## Crystals that contain gallium with a target bulk modulus: a computational search

Among 13 crystals that contain gallium, we seek one with a bulk modulus of 170.94 GPa within 7.00 GPa. The bulk modulus is calculated for one candidate at a time with PBEsol in the unnamed plane-wave code. Previously calculated values of the formation energy are available for all candidates and are reported in the table that follows.

| candidate | structure | formation energy (eV/atom) |
|---|---|---|
| AlGaIn2P4 | Cm | −0.33 |
| MgGa2Te4 | I-4 | −0.44 |
| ZnGaIn3CdO8 | R3m | −1.57 |
| ScGa4In3O12 | C2/m | −2.03 |
| Ga2In4As3P3 | P3m1 | −0.22 |
| Al2GaIn2P5 | R3m | −0.37 |
| YMgGaSnN4 | Pm | −0.67 |
| ScGa3O6 | R-3 | −2.26 |
| Ba3GaO | Pm-3m | −1.20 |
| AlGa5As3P3 | Pm | −0.38 |
| GaIn3Sb4 | P-43m | −0.08 |
| Sc3GaN4 | Pmmm | −1.55 |
| TiGaRu2 | P4/mmm | −0.61 |

For crystals that contain gallium, prior data suggest that the formation energy and the bulk modulus move in opposite directions: a higher formation energy mostly coincides with a lower bulk modulus. This relation is used to guide the search. For the first candidate, Al2GaIn2P5, the calculation yields 77.07 GPa. This result is too low, so a crystal with a lower formation energy is chosen next: Ba3GaO, with a formation energy of −1.20 eV/atom. It gives 36.91 GPa. The result for Ba3GaO moved away from the target, contrary to the rule of thumb, indicating that the formation energy is not the only factor. The search continues. With the result too low, ScGa3O6 is selected for its lower formation energy (−2.26 eV/atom). Its calculated value is 171.74 GPa. Its result meets the target of 170.94 GPa, so this is the crystal that was looked for.